### Finding a crystal with a given band gap among crystals of space group P-3m1

In this example we search 12 crystals of space group P-3m1 for a band gap of 0.9 eV, allowing 0.1 eV, and we calculate the band gap of one candidate at a time with AM05 in Quantum ESPRESSO. The geometries entering these calculations come from a prior relaxation with PBEsol.

As a guide, the following table gives the known mean atomic mass of each candidate.

| candidate | mean atomic mass (u) |
|---|---|
| YInCu2O4 | 49.4 |
| CaMg2As2 | 47.7 |
| WMoN2 | 77.0 |
| Li2CuBr3 | 52.9 |
| ZrAl2Ru3 | 74.7 |
| Zr2ZnCu3 | 73.1 |
| Mg3P2 | 27.0 |
| Mg3As2 | 44.6 |
| Sc2InN3 | 41.1 |
| Pb3SeS2 | 127.4 |
| TiNbN2 | 42.2 |
| ZrTi | 69.5 |

Among crystals of space group P-3m1, a higher mean atomic mass has mostly gone together with a smaller band gap in earlier results. We use this trend to decide which candidate to try next.

Our first choice is TiNbN2, for which we obtain 0.0 eV.

To raise the result, a candidate with a lower mean atomic mass is selected: Mg3P2 (27.0 u), giving 1.1 eV.

A straight line through the last two results puts the target at a mean atomic mass of about 29.8 u. Of the crystals left, Sc2InN3 comes nearest, with 41.1 u, and it gives 1.0 eV.

The result lies close enough to the target of 0.9 eV, and this crystal is therefore the one sought.